# Exercise: tuning the Fermi velocity of VB2 (P6/mmm) through the pressure

We want the pressure at which VB2 (P6/mmm) has a Fermi velocity of 5.25 ×10⁵ m/s. A deviation of up to 0.01 ×10⁵ m/s is acceptable. The calculations use PBEsol in VASP. The calculations are limited to the settings 0, 5, 10 and 15 GPa.

We begin at 0 GPa. The result is 5.05 ×10⁵ m/s. A first result below the target at the outermost setting leaves only one direction open. The search therefore turns to 10 GPa and finds 5.25 ×10⁵ m/s. The tolerance is met. The search took two runs.